The task was to find the strain along a shortest lattice vector under uniaxial stress at which the mean nearest-neighbour distance of Fe2SeS (single layer) reached 2.186 Å, within 0.001 Å. This was answered with calculations using PBE in the unnamed plane-wave code. Runs could be carried out only at -1.5, 0, +1.5 and +3 %.

The search began with a run at −1.5 % and a result of 2.188 Å. The first result, obtained at the end of the available range, was too high. Only one direction was left to search, and +1.5 % was tried next. It gave 2.182 Å.

From the last two runs, a linear estimate placed the target near −0.5 %. We used the closest available setting, 0 %, and obtained 2.186 Å. This was within the tolerance, and the search ended there.